Searching crystals that contain yttrium for a target mean nearest-neighbour distance

Among 11 crystals that contain yttrium, the aim is to find one with a mean nearest-neighbour distance of 2.3552 Å, within 0.0200 Å, by calculating the mean nearest-neighbour distance with PBEsol in VASP 6.6.1 for one candidate after another.

Already known for each candidate is the mean atomic mass, given in the following table.

| candidate | structure | mean atomic mass (u) |
|---|---|---|
| YScC3N6 | Cm | 23.09 |
| NdLu2YO6 | R32 | 67.91 |
| YAlGa4N6 | Cm | 39.90 |
| YAlGaInO6 | R3 | 39.64 |
| Y2Sc4AlN7 | I4mm | 34.48 |
| LaYCF | R3m | 64.71 |
| LaY2Cd3 | P-3m1 | 108.99 |
| YCuS2 | Pnma | 54.14 |
| YSc4In2N7 | R3m | 42.60 |
| YZrB4 | Pmmm | 37.23 |
| Y2AlGaN4 | I-4 | 41.32 |

For crystals that contain yttrium, earlier results indicate that the mean nearest-neighbour distance is mostly larger where the mean atomic mass is higher. The search uses this as a guide. Calculated first, YZrB4 gives 2.0803 Å. With the result below the target, YCuS2 is chosen for its higher mean atomic mass of 54.14 u. It gives 2.3645 Å. Since this is within the tolerance of the target value, this crystal is the one that was looked for, found after two runs.